# Choosing strain along [0001] under uniaxial stress to set the density of AlTlPt4P3I3 (P3m1)

I search for the strain along [0001] under uniaxial stress that brings the density of AlTlPt4P3I3 (P3m1) to 9.596 g/cm³ ± 0.009 g/cm³, calculating with PBEsol in VASP. The settings I can compute are limited to -4.5, -3, -1.5 and 0 %.

My first run is at -1.5 %. It gives 9.659 g/cm³. The value so far is too high. Since stretching a crystal usually lowers its density, I moved to 0 %, which gives 9.595 g/cm³.

It matches the target of 9.596 g/cm³ within the tolerance. Search complete. Between the runs, an interpolation puts the exact value of 9.596 g/cm³ at about -0.02 %.